The volume per atom of CdSe (wurtzite) was to be brought to 27.6 Å³, within 0.1 Å³, by choosing the isotropic strain. Each run used LDA in the unnamed plane-wave code. Runs were possible only at 0, +0.6, +1.2, +1.8, +2.4 and +3 %.

At 0 %, the first run gave 27.1 Å³. The value so far was too low. Since a stretched lattice has more volume per atom, the next run used +0.6 %, which gave 27.6 Å³. As this lay within the tolerance, the search stopped here, having used two runs.